At what thickness of a film with (110) faces does ZrN (rock salt) reach a surface energy of 2.838 J/m², within 0.007 J/m²? I worked it out with PBEsol calculations in VASP. For this I'm restricted to runs at 4.8, 6.4, 8.1 and 9.7 Å.

My first run was at 8.1 Å, which gives 2.946 J/m². This is above the target, but one run isn't enough to know where to go, so the second run was at 6.4 Å, giving 2.952 J/m². That step went the wrong way, so I tried 9.7 Å, on the other side. It gives 2.836 J/m². That meets the target within the tolerance, after three runs.

For reference, this is the full list of runs, in the order they were done.

| thickness (Å) | surface energy (J/m²) |
|---|---|
| 8.1 | 2.946 |
| 6.4 | 2.952 |
| 9.7 | 2.836 |